Which of 10 crystals of two elements has a density of 4.425 g/cm³, within 0.200 g/cm³? To find out, the density is calculated with PBE in VASP 6.6.1 for one candidate at a time. Already available for all candidates is the mean atomic mass, listed in the following table.

```
candidate           mean atomic mass (u)
RhTe3 (Cu3Au type)                   121
Ba3Mg (Cu3Au type)                   109
MnCl (CsCl type)                      45
GaO2 (R3m)                            34
SnH (CsCl type)                       60
TaAs (I4_1md)                        128
RbSi8 (Cmmm)                          34
InSe (P1)                             97
Al2O5 (Pmmn)                          19
Al2Co (F-43m)                         38
```

For crystals of two elements, earlier results link a higher mean atomic mass to a higher density in most cases. The choice of the next candidate follows this rule.

For Al2Co, the first candidate, the calculation gives 3.953 g/cm³. The result lies below the target. The next candidate therefore has a higher mean atomic mass, namely MnCl at 45 u, and gives 4.535 g/cm³. With this result inside the tolerance, the search among the crystals stops here.